### The strain along [010] under uniaxial stress at which Si2PbC3 (Imm2) attains a chosen volume per atom

For Si2PbC3 (Imm2), we searched for the strain along [010] under uniaxial stress that brings the volume per atom to 12.815 Å³, allowing a deviation of 0.010 Å³, using PBE as implemented in GPAW 26.7.0. Runs are available at 0, +0.8, +1.6 and +2.4 % and at no other settings.

A first run at 0 % returns 12.743 Å³. The value so far is too low. Since stretching a crystal usually gives it more volume, the next run moved to +0.8 %, which gave 12.808 Å³. This is close enough to 12.815 Å³ to satisfy the tolerance, and the search stops at this point.